## Tuning the Fermi velocity of AlNi (R-3m) by biaxial strain in the (0001) plane

The question is which biaxial strain in the (0001) plane gives AlNi (R-3m) a Fermi velocity of 6.435 ×10⁵ m/s, allowing a deviation of 0.010 ×10⁵ m/s. I answer it with VASP, at the PBE level. I can only run calculations at the following settings: -0.8, 0, +0.8 and +1.6 %.

A first calculation at 0 % yields 6.292 ×10⁵ m/s. That is too low, and one run does not show which way to go, so I make a second run at -0.8 %. It gives 6.196 ×10⁵ m/s. That moved away from the target. I go to the other side, to +1.6 %, and get 6.441 ×10⁵ m/s. With this value inside the tolerance, the search is complete after three runs.